The target is a density of states near the Fermi level of 0.4 states/eV per atom, with a tolerance of 0.1 states/eV per atom. The candidates are 9 crystals with the rock-salt structure. The density of states near the Fermi level comes from PW91 calculations in VASP, one crystal at a time. The mean atomic mass of each candidate is already known and listed below.

| candidate | mean atomic mass (u) |
|---|---|
| SnP | 75 |
| NbC | 52 |
| ScN | 29 |
| SiC | 20 |
| InAs | 95 |
| InSb | 118 |
| NbP | 62 |
| InP | 73 |
| InBi | 162 |

Earlier data on crystals with the rock-salt structure link the mean atomic mass to the density of states near the Fermi level. A higher mean atomic mass there mostly means a higher density of states near the Fermi level. This directs the search. First candidate: SiC, with a density of states near the Fermi level of 0.2 states/eV per atom. The result is below the target. The next candidate should have a higher mean atomic mass. NbC, at 52 u, gives 0.4 states/eV per atom. The search ends with this crystal, after two runs. Its result is within the tolerance.